## Which biaxial strain in the (100) plane gives Zr2TaNbSi4 (P2/m) the in-plane stress we want?

At which biaxial strain in the (100) plane does the in-plane stress of Zr2TaNbSi4 (P2/m) reach 1.88 GPa, within 0.20 GPa? I answer this with PET-OMAD-S calculations in UPET 0.3.1. Keep in mind that the calculations cover just -2, -1, +1 and +2 %. Values in between were not computed.

My first run, at -1 %, gives -1.00 GPa.

The value so far is too low. Since more stretching needs more tensile stress, I know which side to search on, and I try +1 % next. It gives 0.94 GPa.

I fit a straight line to the last two runs and read off about +2.0 %. The run at +2 %, the nearest available setting, gives 1.88 GPa.

That meets the target: at +2 %, the result is 1.88 GPa, after three runs in total.

All runs from this section appear in the table below, in the same order as I made them.

| strain (%) | in-plane stress (GPa) |
|---|---|
| -1 | -1.00 |
| 1 | 0.94 |
| 2 | 1.88 |